### Finding the biaxial strain in the (001) plane at which Ti2Cd (I4/mmm) reaches a target volume per atom

At which biaxial strain in the (001) plane does the volume per atom of Ti2Cd (I4/mmm) reach 17.834 Å³, within 0.020 Å³? Calculations with PBEsol in VASP 6.6.1 answer this. Runs can only be done at -0.8, 0, +0.8 and +1.6 %. Nothing in between is available.

A first run at 0 % gives a value of 17.596 Å³. We know that stretching a crystal usually gives it more volume. With the value so far too low, the next setting to try is +0.8 %. It gives 17.722 Å³.

The linear estimate from the last two runs puts the target near +1.51 %. We run at +1.6 %, the closest setting, and obtain 17.834 Å³. The target of 17.834 Å³ is met within the tolerance, and the search finishes after three runs.